**Finding the strain along [100] under uniaxial stress that sets the mean nearest-neighbour distance of TaVN2 (Pmm2)**

Here the strain along [100] under uniaxial stress is varied until the mean nearest-neighbour distance of TaVN2 (Pmm2) lies within 0.002 Å of 2.152 Å. Every run uses revPBE and the program VASP 6.6.1. Runs are available at -3, -2, -1 and 0 % only, so the answer must be sought among these settings.

At 0 % the calculation gives 2.157 Å.

It is known that stretching a crystal usually moves its atoms apart. With the present result too high, that points us towards -2 %, and the calculation there gives 2.141 Å.

A linear estimate from the last two runs puts the target at roughly -0.6 %. The nearest setting we can use is -1 %, and there the result is 2.149 Å.

Between -1 % and 0 % there are no further settings, and although their results straddle 2.152 Å, neither is close enough. We report -1 % as the closest, at 2.149 Å. Drawing a straight line between the two results, the target would be met at about -0.6 %.